This section asks which share of Te replaced by S gives Ba2GeTe2Se2 (P2_1/m) a lattice parameter a of 6.808 Å, within 0.040 Å. Each run is an r2SCAN calculation in VASP 6.6.1. Runs can be carried out at 0, 25, 50, 75 and 100 % but not in between or beyond these settings.

The first run, at 50 %, gives 7.248 Å. The result lies above the target. To learn which way to go, we add a run at 0 %, which gives 7.516 Å.

We went the wrong way, so the next run goes to 100 % instead. It gives 6.799 Å. This is close enough to the target of 6.808 Å, within the tolerance, and the search ends after three runs. If we interpolate between the runs, the point where the result equals 6.808 Å lies near 99.0 %.